## Reaching a target mean nearest-neighbour distance for Al2Cu (antifluorite) by varying the thickness of a film with (111) faces

To find the thickness of a film with (111) faces for which the mean nearest-neighbour distance of Al2Cu (antifluorite) equals 2.4866 Å within 0.0010 Å, we run a series of MACE-MPA-0 calculations in MACE. The choice is restricted to the settings 6.6, 9.9, 13.2 and 16.5 Å, since runs are possible at these values only.

The search begins at 13.2 Å, with a result of 2.4819 Å.

This is too low, and a single run does not show which way to go, so a second run follows at 6.6 Å. It gives 2.4607 Å.

We went the wrong way, so the next run goes to 16.5 Å instead. It gives 2.4867 Å.

The result falls within the tolerance, which completes the search in three runs.